### Search over strain along [001] under uniaxial stress for a chosen volume per atom of Si3Ge3N8 (Pm)

The question is which strain along [001] under uniaxial stress brings the volume per atom of Si3Ge3N8 (Pm) to 11.643 Å³, within 0.007 Å³. Each run uses MACE-MPA-0 in MACE. Only the settings -1, 0, +1 and +2 % are available for runs.

A first calculation at -1 % yields 11.544 Å³. The value so far is too low. Since stretching a crystal usually gives it more volume, the next run uses +1 %, which gives 11.640 Å³. That is close enough to 11.643 Å³, within tolerance, so no further run is made.